Memo: which of the crystals of space group Fd-3m that contain fluorine meets the wanted volume per atom

This memo covers a search through 14 crystals of space group Fd-3m that contain fluorine for a volume per atom of 14.02 Å³, with a tolerance of 0.10 Å³. I run PBE+U calculations in VASP on one candidate at a time.

The table below gives the known mean atomic mass of each candidate.

| candidate | mean atomic mass (u) |
|---|---|
| Mn2Hg2OF6 | 58.28 |
| Mg2Co2OF6 | 26.95 |
| Fe2Hg2OF6 | 58.44 |
| Cd2Fe2OF6 | 42.41 |
| Ni2Hg2OF6 | 58.96 |
| Zn2Fe2OF6 | 33.86 |
| Mn2Ag2OF6 | 41.42 |
| Mg2Mn2OF6 | 26.22 |
| Mg2Ni2OF6 | 26.91 |
| KCrF4 | 27.85 |
| Ta2Co2O6F | 54.07 |
| Mn2Au2OF6 | 57.62 |
| Mg2Fe2OF6 | 26.39 |
| Mn2Ni2OF6 | 32.48 |

Earlier results for crystals of space group Fd-3m that contain fluorine show that those with a higher mean atomic mass mostly have a larger volume per atom. I used this to guide the choice.

I began with KCrF4. Its volume per atom comes out as 13.33 Å³. That is too low, so the next candidate should have a higher mean atomic mass. I chose Zn2Fe2OF6, whose mean atomic mass is 33.86 u. It gives 11.99 Å³. The result for Zn2Fe2OF6 moved away from the target, against the rule of thumb, so mean atomic mass is not the only factor. I continue the search. Since the result is below the target, I picked a crystal with a higher mean atomic mass: Fe2Hg2OF6, at 58.44 u. It gives 14.01 Å³. I stopped after three runs, since Fe2Hg2OF6 gives 14.01 Å³ and so meets the target.